### Looking through crystals of space group P-4m2 that contain selenium for a wanted band gap

Using WC in GPAW, calculate the band gap of 10 crystals of space group P-4m2 that contain selenium one by one until one comes to 1.01 eV within 0.06 eV. Previously calculated volume per atom per candidate:

| candidate | volume per atom (Å³) |
|---|---|
| Cd2TeSe | 30.88 |
| Hg2SeS | 27.38 |
| InAgSe2 | 27.26 |
| Sc3AgAs2Se2 | 27.03 |
| Al3AgAs2Se2 | 23.59 |
| CdPbSe2 | 33.12 |
| Mg2SeS | 24.29 |
| Zn2SeS | 20.73 |
| CdSnSe2 | 32.34 |
| LiInSe2 | 25.74 |

Guide for the search: among crystals of space group P-4m2 that contain selenium, the volume per atom and the band gap have mostly moved in opposite directions in earlier results, a larger volume per atom going with a smaller band gap.

First candidate: Mg2SeS, band gap 2.69 eV. Result above target. Next candidate CdSnSe2, whose volume per atom of 32.34 Å³ is larger. It gives 0.19 eV. From a linear estimate the target should lie at a volume per atom of about 29.70 Å³. The nearest candidate still untried is Cd2TeSe, at 30.88 Å³, which gives 0.39 eV. The last two results, joined by a straight line, meet the target at a volume per atom of about 26.35 Å³. Of the remaining crystals, LiInSe2 (25.74 Å³) is closest. It gives 1.16 eV. A straight line through the last two results puts the target at a volume per atom of about 26.74 Å³. Nearest of those left is Sc3AgAs2Se2, at 27.03 Å³, and it gives 1.00 eV. This is the crystal sought (target 1.01 eV). Search stopped after five runs.